**Finding the biaxial strain in the (001) plane that gives Ge2TeS (Pm) the maximum zone-centre phonon frequency without LO shift we want**

Which biaxial strain in the (001) plane gives Ge2TeS (Pm) a maximum zone-centre phonon frequency without LO shift of 259.2 cm⁻¹, to within 0.8 cm⁻¹? We find out by calculating with PET-OMat-S in UPET 0.3.1. The runs are limited to -1.6, -0.8, 0, +0.8 and +1.6 %, and nothing in between.

We begin with -0.8 %, which gives 250.1 cm⁻¹. That is too low, and one run doesn't tell us which way to go, so we try -1.6 % next, which gives 246.1 cm⁻¹.

We take a linear estimate through the last two runs: about +1.02 %. The nearest available setting, +0.8 %, gives 258.8 cm⁻¹. We are within the tolerance now, so we can stop. In total it takes three runs.

The table below lists every run from above, in the order we ran them.

| strain (%) | max. phonon at Γ, no LO shift (cm⁻¹) |
|---|---|
| -0.8 | 250.1 |
| -1.6 | 246.1 |
| 0.8 | 258.8 |